The question is at which strain along [0001] under uniaxial stress the band gap of AlGa2In3N6 (P31m) reaches 0.678 eV, within 0.020 eV. I answered it with PBE calculations in SIESTA 5.4.2. The crystal structures were relaxed beforehand with PBEsol, not with the method used for these values. For this one, runs can be done at -3, -1.5, 0, +1.5 and +3 % and nowhere in between.

I started at -1.5 %, which gives 0.782 eV. Too high, but a single run doesn't show the trend. A second run at -3 % gives 0.868 eV. A linear estimate from the last two runs says about +0.3 %. So the next run is at 0 %, the nearest available, giving 0.683 eV. That meets the target within the tolerance, and the search ends here.

Here is the full list of runs, in the order I ran them:

```
strain (%)  band gap (eV)
-1.5                0.782
-3                  0.868
0                   0.683
```